The question is which strain along [100] under uniaxial stress brings the minimum direct gap of ZrO2 (P2_1/c) to 3.649 eV, within 0.008 eV. Calculations with PBEsol in VASP answer it. Runs are possible only at -1.2, 0, +1.2 and +2.4 %.

Starting at 0 % yields 3.632 eV. Too low. A probe at +2.4 % is needed to find the direction. It yields 3.586 eV. A straight line through the last two runs reaches the target near -0.9 %. The nearest available setting is -1.2 %. It gives 3.670 eV. No available setting hits 3.649 eV within the tolerance. The target lies between the results for -1.2 % and 0 %. The closest is 0 %, with 3.632 eV. Interpolating linearly between -1.2 % and 0 % gives about -0.5 %.

The runs are collected below. They are listed in the order they were carried out.

| strain (%) | minimum direct gap (eV) |
|---|---|
| 0 | 3.632 |
| 2.4 | 3.586 |
| -1.2 | 3.670 |